The question considered here is which of 13 crystals of space group Fm-3m has a formation energy of -1.4736 eV/atom, within 0.1000 eV/atom. The formation energy is calculated for one candidate at a time with r2SCAN in VASP.

For each of the candidates, the mean nearest-neighbour distance is already known from previous calculations and is shown below.

```
candidate,mean nearest-neighbour distance (Å)
Cs3LaBr6,3.28
KBaTa2O6,2.19
Cs2AgBiBr6,3.06
K2LiScCl6,2.69
Ba2NbSnO6,2.21
Cs2NbSbO6,2.22
TiSnF6,1.94
Pd3Sn,2.76
Ba2VInO6,2.12
Sr2ZrGeO6,2.10
AlFe6SnC2,2.08
K2SnI6,3.15
BaSrGe6,3.21
```

Among crystals of space group Fm-3m, a larger mean nearest-neighbour distance has generally gone together with a higher formation energy in earlier results, and the search makes use of this. The search begins with Cs2NbSbO6. Its formation energy is calculated to be -2.0116 eV/atom. A larger mean nearest-neighbour distance is called for, as the last value was too low. For K2LiScCl6, with a mean nearest-neighbour distance of 2.69 Å, the calculation gives -2.3134 eV/atom. For K2LiScCl6, the value departs from the target rather than approaching it, which shows that the mean nearest-neighbour distance is not all that matters. The search goes on. As the result falls short of the target, the next candidate should have a larger mean nearest-neighbour distance. K2SnI6, with 3.15 Å, gives -1.1138 eV/atom. According to a linear estimate, a mean nearest-neighbour distance of approximately 3.01 Å should meet the target. The nearest of the remaining crystals is Cs2AgBiBr6, whose mean nearest-neighbour distance is 3.06 Å, and the calculation gives -1.4196 eV/atom. This value agrees with the target of -1.4736 eV/atom within the tolerance, so this crystal is the one sought.